Calculations with LDA in VASP 6.6.1 determine the biaxial strain in the (001) plane that brings the density of NiCu5 (C2/m) to 9.430 g/cm³ within 0.020 g/cm³. Runs are possible only at -2, -1, 0, +1 and +2 %.

Starting at 0 %, the result is 9.681 g/cm³.

As stretching a crystal usually lowers its density, a value that is too high points to +2 %. That run gives 9.443 g/cm³. That matches 9.430 g/cm³ within tolerance, and the search stops here, after two runs.